## Matching a wanted band gap within crystals of space group R-3

PBEsol calculations in CP2K, one candidate at a time, seek a band gap of 2.3 eV (within 0.1 eV) among 10 crystals of space group R-3. Before these calculations, each structure was relaxed with r2SCAN.

The table gives the mean atomic mass, already known, for every candidate.

```
candidate  mean atomic mass (u)
Y3AlO6                    38.97
LiAsO3                    25.97
LaSn2BiO6                 68.13
LuScO3                    53.58
LaTaSn2O6                 65.33
Ni3PtAs8                  80.88
In6WO12                   56.04
TiMnO3                    30.16
Ag2WSnO6                  61.43
ZnSiO3                    28.29
```

In earlier results for crystals of space group R-3, the band gap is mostly smaller where the mean atomic mass is higher. Candidates are chosen accordingly. LuScO3 comes first and gives 4.3 eV. Since the value is too high, the search moves to a higher mean atomic mass: Ni3PtAs8 (80.88 u), giving 0.0 eV. A straight line through the last two points calls for a mean atomic mass of about 66.28 u. LaTaSn2O6, whose mean atomic mass is 65.33 u, comes nearest and gives 2.3 eV. The result is within the tolerance, and this crystal is the one sought.